The aim is to find, among 15 crystals that contain silver, one with an effective hole mass of 0.289 mₑ, give or take 0.050 mₑ. Candidates are calculated one by one with PBEsol in GPAW.

For every candidate, earlier calculations provide the band gap, listed below.

| candidate | structure | band gap (eV) |
|---|---|---|
| Al3Cu2AgO6 | C2/m | 1.7 |
| CsKAgBiI5Br | Imm2 | 0.6 |
| NaAgBr2 | P4/mmm | 0.8 |
| K4CuAgP2 | C2/m | 1.1 |
| ScAgS2 | R3m | 1.0 |
| BaSrAg4O4 | I-4m2 | 1.6 |
| Ag3AsO3 | R3c | 1.9 |
| LaAgO2 | R-3m | 3.0 |
| Mg3Ag2Se4 | P-43m | 0.7 |
| CsAg2Br2Cl | Ama2 | 2.1 |
| TaAg3Te2Se2 | Cmm2 | 1.3 |
| Zn2GaAgSe4 | I-42m | 0.7 |
| Cs2LuAgI6 | Fm-3m | 2.0 |
| AlAgSeS | Cc | 1.4 |
| GaAg2BSe2S2 | C2 | 1.1 |

In earlier results for crystals that contain silver, a larger effective hole mass mostly came with a larger band gap, so the band gap serves as a guide. For the first candidate, ScAgS2, the calculated effective hole mass is 0.423 mₑ. Above target. Next is NaAgBr2, chosen for its smaller band gap (0.8 eV), and it gives 0.566 mₑ. The value for NaAgBr2 drifted away from the target despite its band gap. So band gap is not all that matters, and the search carries on. With the value too high, CsKAgBiI5Br follows, having a smaller band gap of 0.6 eV. It gives 0.299 mₑ. This crystal fits the target, and the search ends here.